Searching crystals of the CsCl type for a given lattice parameter a

Which of these 11 crystals of the CsCl type reaches a lattice parameter a of 3.2074 Å, to within 0.0400 Å? Candidates were calculated one by one, HF in VASP. Known beforehand for each candidate is its mean atomic mass:

| candidate | mean atomic mass (u) |
|---|---|
| SiO | 22.04 |
| TiAl | 37.42 |
| NbSi | 60.50 |
| SnTe | 123.16 |
| ZnO | 40.69 |
| MgB | 17.56 |
| SiF | 23.54 |
| PbS | 119.63 |
| MnSi | 41.51 |
| HfGe | 125.56 |
| HfN | 96.25 |

Among crystals of the CsCl type, a higher mean atomic mass has mostly gone with a larger lattice parameter a in earlier results, so the search uses that. The first run, for MgB, gives 2.9363 Å. Below target, so the next candidate has a higher mean atomic mass: MnSi at 41.51 u. It gives 3.4973 Å. From a straight-line estimate the target should lie at a mean atomic mass of about 29.13 u. Next is SiF (23.54 u), giving 3.1202 Å. Since the value is too low, a higher mean atomic mass is needed. TiAl, with 37.42 u, gives 3.2274 Å. This crystal meets the target within the tolerance. Total: four runs.